Calculations with PBEsol in the unnamed plane-wave code are used to find the pressure that brings the volume per atom of LaTe (rock salt) to 30.605 Å³, within 0.100 Å³. Calculations are available only at the following settings: 0, 1.5, 3 and 4.5 GPa.

At 0 GPa, the first run yields 32.629 Å³. Because pressure lowers the volume per atom and the value so far is too high, 3 GPa is the setting to try next. It gives 31.227 Å³.

The last two runs, joined by a straight line, meet the target at about 4.3 GPa. The run at 4.5 GPa, the nearest available, gives 30.630 Å³. This is within the tolerance, which ends the search after three runs.